Our aim is a density of 6.526 g/cm³ for GaIn3N4 (Pm), within 0.010 g/cm³. The setting to vary is the biaxial strain in the (001) plane, and each run is a PBE calculation in VASP. Runs can be done at -1.5, -0.75, 0, +0.75 and +1.5 %, but not at any setting in between or beyond.

At +1.5 %, the first result is 6.415 g/cm³. Physics helps here: stretching a crystal usually lowers its density. As the current value is too low, we move to 0 %. The result is 6.531 g/cm³. This lies within the tolerance, and we stop here after two runs.